For TiAl3 (I4/mmm), we search for the strain along [110] under uniaxial stress that gives a Fermi velocity of 4.39 ×10⁵ m/s within 0.02 ×10⁵ m/s. The calculations use PBEsol in the unnamed plane-wave code. The available settings are -2, -1, 0, +1 and +2 %, and no others.

We start at 0 % and obtain 4.60 ×10⁵ m/s.

To find the direction from a value that is too high, we add a run at +1 %, which yields 4.49 ×10⁵ m/s.

A straight line through the last two runs reaches the target at about +1.9 %. The nearest available setting is +2 %, and it gives 4.39 ×10⁵ m/s.

This is close enough to the target of 4.39 ×10⁵ m/s, which ends the search after three runs.